The task is to find, among 13 crystals of space group C2, one whose band gap is 1.851 eV, within 0.200 eV. I calculate candidates one by one with r2SCAN in the unnamed code. Here is the formation energy for each candidate, as known from earlier calculations.

| candidate | formation energy (eV/atom) |
|---|---|
| NbW2CN2 | -0.59 |
| Y2Sc3AlN6 | -1.85 |
| Mg2Ge2As3P | -0.37 |
| GeC2O6 | -1.19 |
| BeCu2GeTe2Se2 | -0.31 |
| Mg2Cd2HgTe5 | -0.68 |
| YScN2 | -2.02 |
| In2Cu2SeS3 | -0.63 |
| YAlSi2O7 | -3.30 |
| Al2Ag2Se3S | -0.79 |
| Li2Ga2SeS3 | -1.17 |
| HfTiSi3Ge | -0.44 |
| Pd5PtC2 | 0.15 |

Earlier results for crystals of space group C2 show that those with a higher formation energy mostly have a smaller band gap, and I use that to guide the choice.

In2Cu2SeS3 goes first, at 0.289 eV.

Too low, so I move to a lower formation energy. GeC2O6 has -1.19 eV/atom and comes out at 5.276 eV.

The linear estimate from the last two results points to a formation energy of about -0.81 eV/atom. Al2Ag2Se3S is nearest among those left, with -0.79 eV/atom, and comes out at 1.966 eV.

It falls within the tolerance, so this crystal is the one, found after three runs.